# Finding a target volume per atom among crystals of space group P6_3/mmc

Which of 12 crystals of space group P6_3/mmc has a volume per atom of 13.77 Å³, within 0.40 Å³? We calculate the volume per atom with PBE in GPAW 26.7.0, one candidate at a time.

For every candidate, we already know the mean atomic mass, listed here:

```
candidate,mean atomic mass (u)
CoSi,43.5
Ti2GaC,44.4
LiIn3,87.8
Re,186.2
MgO,20.2
V4ZnC3,38.1
BeInAs,66.3
ZrNb2C,72.3
InSn2N,91.6
InBiO2,88.9
CdCu2,79.8
Ga3Ge,70.4
```

Earlier results for crystals of space group P6_3/mmc guide the search. In these crystals, the volume per atom is mostly larger when the mean atomic mass is higher. Starting with InSn2N, we find a volume per atom of 21.35 Å³. A lower mean atomic mass should bring the value down, so we try V4ZnC3 (38.1 u) and find 10.58 Å³. A linear estimate gives a mean atomic mass of about 53.9 u. Ti2GaC comes nearest among the remaining candidates, with 44.4 u, and its result is 13.81 Å³. This value meets the target of 13.77 Å³, so the search has found its crystal.